## Crystals of space group P2/m: selection by Debye temperature

Question: which of 9 crystals of space group P2/m has a Debye temperature of 184.13 K, within 10.00 K? The Debye temperature is calculated with PET-MAD-S 1.6 in UPET, one candidate at a time.

Table: mean nearest-neighbour distance for each candidate, from earlier calculations.

```
candidate  mean nearest-neighbour distance (Å)
Ta2Mo2CN                                2.1318
ZrNbMo2                                 2.8155
TaNbRe2                                 2.7405
Hf3Ti3CN5                               2.1758
Ta2NbWS8                                2.4175
Ta2NbWO8                                1.9960
Ti2NbMoN4                               2.1229
Ta2NbWSe8                               2.5497
Au2PdPt                                 2.8276
```

Earlier results for crystals of space group P2/m show that those with a larger mean nearest-neighbour distance mostly have a lower Debye temperature. This guides the choice.

1. For Ta2Mo2CN, the first candidate, the Debye temperature is 368.24 K.
2. To lower the result, the next crystal has a larger mean nearest-neighbour distance: Ta2NbWSe8, 2.5497 Å, giving 309.37 K.
3. Since the value is too high, the next candidate has a larger mean nearest-neighbour distance: ZrNbMo2, with 2.8155 Å. Result: 312.53 K.
4. Here the rule of thumb fails: ZrNbMo2 moved the result away from the target. Mean nearest-neighbour distance is not the whole story. The search goes on. Since the value is too high, the next candidate has a larger mean nearest-neighbour distance: Au2PdPt, with 2.8276 Å. Result: 188.27 K.

This is the crystal sought, and the search stops here after four runs.